# Setting the density of B2PN (R3m) by adjusting the biaxial strain in the (0001) plane

Using PBE in VASP, we look for the biaxial strain in the (0001) plane that brings the density of B2PN (R3m) to 3.007 g/cm³, within 0.010 g/cm³. We can run calculations at -2, -1, 0, +1 and +2 % and at no other settings.

Starting at 0 %, the result is 3.118 g/cm³. The value so far is too high. Since stretching a crystal usually lowers its density, the next run moves to +1 %, which gives 3.063 g/cm³. The linear estimate based on the last two results is about +2.0 %, so the next run is at +2 %, the nearest available setting. It gives 3.010 g/cm³. That is within the tolerance, and the search is complete.